The task is to find, among 11 crystals of three elements, a crystal with a formation energy of −1.5819 eV/atom, to within 0.0600 eV/atom. Each candidate is calculated separately with PBEsol in Quantum ESPRESSO.

We start from values found in earlier calculations. The following table gives the mean nearest-neighbour distance for each candidate.

```
candidate  structure  mean nearest-neighbour distance (Å)
TlBO3           R-3c                                 1.56
WMoO6           P2_1                                 1.78
LiCoO2        P6_3mc                                 1.94
ZrNbC2          R-3m                                 2.26
LiCdCu2     P6_3/mmc                                 2.50
SrCa6Cd       P4/mmm                                 3.56
Cu6AuPt        Fm-3m                                 2.60
Ti2In3Au3       Amm2                                 2.84
YPd2Sn       Heusler                                 2.90
GeSn2S3        P-3m1                                 2.78
Ta3CN2          Imm2                                 2.08
```

In earlier results for crystals of three elements, crystals with a larger mean nearest-neighbour distance mostly show a higher formation energy. The choice of candidate follows this trend.

We begin with Cu6AuPt. Its formation energy comes out as −0.1022 eV/atom. That is too high, so next we pick a crystal with a smaller mean nearest-neighbour distance: TlBO3, at 1.56 Å. It gives −1.5895 eV/atom. This crystal meets the target of −1.5819 eV/atom. The search took two runs.